A target volume per atom of 21.5 Å³ for Si3Ge (C2), within 0.1 Å³, is approached by varying the biaxial strain in the (001) plane, with each run computed using PBEsol in GPAW. Calculations were restricted to -4.5, -3, -1.5 and 0 %.

The search is started at 0 %, where 21.9 Å³ is obtained. The value obtained so far was too high. Since stretching a crystal usually gives it more volume, the search was moved to -3 %, where 21.1 Å³ was obtained.

A straight line through the last two runs reaches the target at about -1.5 %. The nearest available setting, -1.5 %, gives 21.5 Å³. The result falls within the tolerance, and the search was terminated at this point.